The uniaxial stress of GaIn3Sb3As (Cm) as a function of strain along [100] under uniaxial stress

The aim is to find the strain along [100] under uniaxial stress that brings the uniaxial stress of GaIn3Sb3As (Cm) to 0.98 GPa, to within 0.10 GPa. Calculations use PET-OMat-S in UPET 0.3.1. Only the settings -1.5, -0.75, +0.75 and +1.5 % are available for runs.

At -1.5 %, the first result is -1.04 GPa. The value so far is too low. Since more stretching needs more tensile stress, the next run uses +0.75 %, which gives 0.49 GPa.

Drawing a straight line through the last two points puts the target near +1.47 %. We run the closest available setting, +1.5 %, and get 0.98 GPa. This lies within the tolerance of the target, so the search ends after three runs.